**Selection of a crystal with a given formation energy from crystals of space group C222**

The question is which of 9 crystals of space group C222 has a formation energy of −2.341 eV/atom, within 0.010 eV/atom. The formation energy is calculated for one candidate at a time with PBE in VASP. For reference, volume per atom is listed below for all candidates, taken from calculations made earlier.

| candidate | volume per atom (Å³) |
|---|---|
| AlGa5As6 | 23.7 |
| AlGa5Sb6 | 30.1 |
| In3Ge2BiS8 | 22.9 |
| Nb2WGe6 | 16.1 |
| Ti2CO6 | 15.4 |
| CrSnPb | 23.0 |
| Al3As2P | 22.6 |
| ZnCdHg8S10 | 26.2 |
| AlGa5P6 | 20.8 |

The candidates were chosen with the help of a trend seen in earlier results for crystals of space group C222: where the volume per atom is larger, the formation energy is mostly higher as well. The first candidate is CrSnPb, for which 0.270 eV/atom is obtained. Since the value is too high, a smaller volume per atom is looked for. Ti2CO6 (15.4 Å³) is chosen and gives −2.337 eV/atom. With −2.337 eV/atom, Ti2CO6 lies within the tolerance, and the search ends after two runs.